Among 15 crystals that contain gallium, we look for one with a density of 4.593 g/cm³ within 0.200 g/cm³. The density is calculated for one candidate at a time with PBEsol in GPAW. The mean atomic mass is available for all candidates and appears in the following table.

```
candidate     structure  mean atomic mass (u)
YGaPt             P-62m                 117.9
Mg2GaAgSe4       Pmn2_1                  67.8
Ga3SbTe3Se3          Cm                  95.1
LiGaInPt          F-43m                  96.6
Na3LiGa4S8          P-4                  38.2
ScGaSb2            P3m1                  89.5
Ga2GeSe           I-42d                  72.8
Ga4Sn3Pb          I-42m                 105.3
GaIn7Sb8          P-4m2                 115.5
GaIn2Sb3           Imm2                 110.8
YGaAg2H8            I-4                  31.9
GaCu2Ir         Heusler                  97.3
GaAgSeS      I2_12_12_1                  72.2
MgGaAgPt          F-43m                  99.2
Al3GaSbAs3         Ima2                  62.1
```

For crystals that contain gallium, earlier results link the mean atomic mass to the density. Those with a higher mean atomic mass mostly have a higher density. The search makes use of this trend. The first calculation, for Na3LiGa4S8, gives 2.845 g/cm³. Since the value is too low, Al3GaSbAs3 is taken next for its higher mean atomic mass of 62.1 u. The result is 4.226 g/cm³. A linear estimate from the last two results places the target near a mean atomic mass of 68.5 u. The closest remaining candidate is Mg2GaAgSe4, at 67.8 u, which gives 4.439 g/cm³. The result agrees with the target of 4.593 g/cm³ within the tolerance. This crystal is the one looked for.